Which of 13 crystals of four elements has an effective hole mass of 1.251 mₑ, within 0.070 mₑ? Calculations in VASP with PBEsol answer this, one candidate after another.

The table below gives the band gap for each candidate. These values come from earlier calculations.

```
candidate,structure,band gap (eV)
CsLuCdSe3,Cmcm,2.040
Ba4BiPO,I4mm,0.467
SrHf2SnO6,Pmm2,2.780
Li2BeSnS4,I-4,2.516
ZnCd2HgTe4,Pm,0.316
NaGdTi2O6,I-42m,2.090
La2AlCu3O6,C2/m,2.108
GaInSeS,Pm,0.774
Al5GaAs4P2,Cm,1.322
CuSeCN,P6_3mc,1.822
MgZn4CdSe6,C2,1.234
ZnH2SO5,P-1,4.430
Al3CuP2S2,P-4m2,1.155
```

Earlier results for crystals of four elements show a pattern. Those with a larger band gap mostly have a larger effective hole mass. This guides our choice among them.

The first crystal tried is MgZn4CdSe6. The result is 0.249 mₑ. The result is too low. The search moves to a larger band gap. The next candidate is SrHf2SnO6, at 2.780 eV. It yields 0.711 mₑ. The value lies below the target. So the next candidate should have a larger band gap. We take ZnH2SO5, whose band gap is 4.430 eV. The result is 1.948 mₑ. The closest result of the search was 0.711 mₑ, found for SrHf2SnO6. By the guiding rule and the values obtained, the wanted band gap lies between 2.780 eV and 4.430 eV. None of the untried candidates reaches that range. The search ends at this point.